Finding a crystal of the required formation energy among crystals that contain zirconium

Runs with PBEsol in VASP are made on 12 crystals that contain zirconium, one candidate at a time, to find one with a formation energy of −0.854 eV/atom to within 0.100 eV/atom.

Known values of mean atomic mass for all candidates:

| candidate | structure | mean atomic mass (u) |
|---|---|---|
| ZrAl2Pt | Pmma | 85.07 |
| ZrTa2C3 | P2_1/m | 81.53 |
| Zr2HfTaMo2 | Imm2 | 122.30 |
| Lu3YZr4Hf8 | P-6m2 | 150.41 |
| MgZrInRu | F-43m | 82.85 |
| ZrHfNb2O8 | P2 | 48.63 |
| Zr2HfTi5N4 | Amm2 | 54.69 |
| ZrTiPd2Si4 | Pm | 58.03 |
| ZrZn4Bi2P2 | P4/mmm | 92.52 |
| Na2CaZrO4 | P-1 | 30.16 |
| Zr3CN2 | P6_3/mmc | 52.28 |
| Sr3ZrHf2O9 | Cmmm | 57.00 |

For crystals that contain zirconium, earlier data show a higher formation energy mostly accompanying a higher mean atomic mass. That trend informs which candidate comes next.

The first candidate is Na2CaZrO4, and its formation energy comes out as −2.743 eV/atom.

That is too low, so a crystal with a higher mean atomic mass is next: ZrTa2C3, whose mean atomic mass is 81.53 u. It gives −0.794 eV/atom.

This crystal is the one sought, and the search ends.